This entry follows a search among 9 crystals of space group Pm-3m that contain oxygen for a bulk modulus of 44 GPa, to within 2 GPa. Each candidate was calculated in turn with PBEsol in Quantum ESPRESSO. The table lists the mean nearest-neighbour distance of the candidates, as obtained in earlier calculations.

| candidate | mean nearest-neighbour distance (Å) |
|---|---|
| Ba4Se3O | 3.19 |
| Li8Se3O | 2.30 |
| Sr4SeO3 | 2.75 |
| Ba4SeO3 | 2.94 |
| Ca4SeO3 | 2.57 |
| Mg3CdO4 | 2.20 |
| Ba3PbO | 2.94 |
| Sr4S3O | 2.91 |
| Ca4SO3 | 2.53 |

The choice is guided by earlier results for crystals of space group Pm-3m that contain oxygen. In these, crystals with a larger mean nearest-neighbour distance mostly have a lower bulk modulus.

First in line is Sr4S3O. Its bulk modulus is 58 GPa. Since the value is too high, the next candidate should have a larger mean nearest-neighbour distance. That is Ba4SeO3, at 2.94 Å, and it yields 58 GPa. That is too high, so a crystal with a larger mean nearest-neighbour distance comes next: Ba4Se3O, with a mean nearest-neighbour distance of 3.19 Å. It gives 44 GPa. Ba4Se3O meets the target with 44 GPa, after three runs.